At which biaxial strain in the (0001) plane does the mean nearest-neighbour distance of RuBiO3 (R3c) reach 2.137 Å, within 0.001 Å? To answer this, we ran PBE calculations in VASP 6.6.1. Keep in mind that results exist only at -1.6, -0.8, 0, +0.8 and +1.6 %.

Starting at 0 %, we get 2.129 Å. So far the result is too low. We know that stretching a crystal usually moves its atoms apart, so the search moves to +1.6 %. That run gives 2.145 Å. A straight line through the last two runs reaches the target at about +0.80 %. The nearest available setting is +0.8 %, which gives 2.137 Å. This is close enough to the target of 2.137 Å, and the search ends after three runs.

For reference, this is the full set of runs, in the order in which we made them.

| strain (%) | mean nearest-neighbour distance (Å) |
|---|---|
| 0 | 2.129 |
| 1.6 | 2.145 |
| 0.8 | 2.137 |